At what share of As replaced by Bi does the Poisson's ratio of LiMgAs (half-Heusler) reach 0.2233, within 0.0020? We answer this with calculations using PBEsol in VASP 6.6.1. Only the following settings are available for runs: 0, 25, 50, 75 and 100 %.

The run at 100 % comes first and gives 0.2277.
The result at the extreme setting exceeds the target, which leaves settings on a single side. Of these, 50 % is the next to run, and it returns 0.2130.
A straight line through the last two runs reaches the target at about 85 %. The nearest available setting is 75 %, which gives 0.2202.
No setting meets the target of 0.2233. Its value lies between the results for the neighbouring settings 75 % and 100 %, but both miss the tolerance. The nearer one is 75 %, which gives 0.2202. Interpolating linearly between them, the target would be reached at about 85 %.